Here there are 10 crystals of space group Pm-3m that contain oxygen, and the goal is the one whose band gap comes to 3.05 eV, within 0.08 eV. Each candidate is calculated separately with PBE, using Quantum ESPRESSO 7.5. Each candidate's mean atomic mass is already available, as listed here:

| candidate | mean atomic mass (u) |
|---|---|
| K3BrO | 42.64 |
| Sr3PbO | 97.21 |
| Ba7CaPb8O24 | 76.07 |
| Ba3PbO | 127.04 |
| Ba7CaSn8O24 | 58.38 |
| Na3IO | 42.37 |
| Cd3HgO4 | 75.23 |
| Li8S3O | 13.97 |
| Ca3PbO | 68.69 |
| K3AuO | 66.05 |

Earlier results for crystals of space group Pm-3m that contain oxygen show that a higher mean atomic mass mostly goes with a smaller band gap, and we use that to pick the next candidate.

1. We start with Na3IO, and its band gap comes out as 2.01 eV.
2. Since that is too low, Li8S3O, with a lower mean atomic mass of 13.97 u, is next. Result: 3.03 eV.

This is the one we wanted, and the search ends after two runs.